The in-plane stress of TaWMo (Fmm2) as a function of biaxial strain in the (001) plane

At which biaxial strain in the (001) plane does the in-plane stress of TaWMo (Fmm2) reach -6.137 GPa, within 1.000 GPa? We answer this with PBE calculations in VASP. Only the settings -3, -1.5, +1.5 and +3 % are available for runs.

The first run, at -3 %, gives -13.689 GPa. So far the result is too low. We know that more stretching needs more tensile stress. This points to -1.5 % as the next setting, which gives -6.394 GPa. The deviation from the target of -6.137 GPa is within the tolerance, so no further runs are needed.